We vary the strain along [1-100] under uniaxial stress for Ti2VSe4S2 (P3m1). The goal is a volume per atom of 19.189 Å³, within 0.010 Å³. The calculations use PBE+D3(BJ) in GPAW. The runs are limited to -0.75, 0, +0.75 and +1.5 %.

We begin with +1.5 %. This gives 19.267 Å³.

The last result was too high. The next step follows from the fact that stretching a crystal usually gives it more volume. We therefore try +0.75 %. The run gives 19.192 Å³.

The result agrees with 19.189 Å³ within the tolerance. The search ends after two runs.